**Step by step: matching a target minimum direct gap among crystals that contain lithium**

Which of these 12 crystals that contain lithium has a minimum direct gap of 0.954 eV, to within 0.100 eV? To find out, we calculate the minimum direct gap for one candidate at a time, using optB88-vdW in CP2K. These calculations did not relax the structures themselves. The structures had already been relaxed with PBEsol. The table below lists the mean atomic mass of each candidate, which is already known:

| candidate | structure | mean atomic mass (u) |
|---|---|---|
| Li6HS2I | C2 | 23 |
| LiAgCl2 | P4/mmm | 46 |
| LiBiTeSe | Pmn2_1 | 106 |
| LiGaTe2 | I-42d | 83 |
| Li4TaV2BiO12 | R3 | 36 |
| LiNbO3 | R3c | 30 |
| LiInO2 | P4_12_12 | 38 |
| LiAuCl2 | P4/mmm | 69 |
| Li6HS2Cl | C2 | 14 |
| LiNbO3 | P2_1/c | 30 |
| Li2CO3 | C2/c | 12 |
| NaLiNb2O6 | R3 | 31 |

Among crystals that contain lithium, a higher mean atomic mass mostly goes together with a smaller minimum direct gap, as earlier results show. This gives us a useful hint for choosing the next candidate. To begin, we calculate Li6HS2I and obtain a minimum direct gap of 4.002 eV. To bring the value down, a crystal with a higher mean atomic mass is needed. LiGaTe2, with a mean atomic mass of 83 u, gives 1.677 eV. A straight line through the last two results puts the target at a mean atomic mass of about 102 u. Of the candidates left, LiBiTeSe comes nearest, with 106 u, and it gives 1.021 eV. Because this result is within the tolerance, this crystal is the one we were looking for.